Among 8 crystals of the CdI2 type, a density of 9.4 g/cm³ (tolerance 0.3 g/cm³) is sought. Each candidate is calculated in turn with PBEsol using VASP 6.6.1.

The table below lists the mean atomic mass already known for each candidate.

```
candidate  mean atomic mass (u)
CaSi2                        32
VTe2                        102
Ti2C                         36
Mg2Pb                        85
Cu2Rh                        77
MgSi2                        27
VCr2                         52
PtTe2                       150
```

Earlier results for crystals of the CdI2 type show that those with a higher mean atomic mass mostly have a higher density. This guides the choice.

1. The search starts with CaSi2, which gives 2.6 g/cm³.
2. This is too low, so the next candidate has a higher mean atomic mass: Mg2Pb, with 85 u. It gives 5.7 g/cm³.
3. Joining the last two results by a straight line, the target corresponds to a mean atomic mass near 148 u. Next is PtTe2, at 150 u, giving 10.3 g/cm³.
4. Since the value is above the target, a candidate with a lower mean atomic mass follows: VTe2, at 102 u. Result: 7.2 g/cm³.

The search stops here with no match. For the mean atomic mass, the results so far and the search rule give a range of 102 u to 150 u, which contains no untried candidate. In total, four runs were made, and the closest was PtTe2 with 10.3 g/cm³.